Which of 10 films with (11-20) faces that contain arsenic has an electron affinity of 4.3 eV, within 0.1 eV? The electron affinity is calculated with LDA in SIESTA 5.4.2, one candidate at a time. The crystal structures were relaxed beforehand with PBEsol. Below is the band gap of each candidate, taken from earlier calculations.

| candidate | crystal structure | film | band gap (eV) |
|---|---|---|---|
| AlGaInAs3(11-20) | P3m1 | 4.1 Å | 1.7 |
| GaAlAs2(11-20) | R3m | 6.0 Å | 0.2 |
| InBAs2(11-20) | R3m | 7.6 Å | 0.5 |
| In3SbAs2(11-20) | P3m1 | 6.6 Å | 0.3 |
| CaAlAs(11-20) | P3m1 | 7.9 Å | 0.3 |
| Al4GaSb2As3(11-20) | R3m | 8.3 Å | 0.8 |
| Al2InAsN2(11-20) | P3m1 | 3.5 Å | 1.8 |
| Al3In2AsP4(11-20) | R3m | 6.0 Å | 0.5 |
| In3Sb2As(11-20) | P3m1 | 9.0 Å | 0.8 |
| BaSrZnAs2(11-20) | P3m1 | 6.6 Å | 1.0 |

For films with (11-20) faces that contain arsenic, earlier results link the band gap to the electron affinity: where the band gap is larger, the electron affinity is mostly smaller. The choice of candidates follows this.

For AlGaInAs3(11-20), the first candidate, the electron affinity comes out as 3.7 eV. This is too low, so a crystal with a smaller band gap is next: Al4GaSb2As3(11-20), at 0.8 eV. It gives 4.3 eV. This crystal meets the target of 4.3 eV, so the search stops here.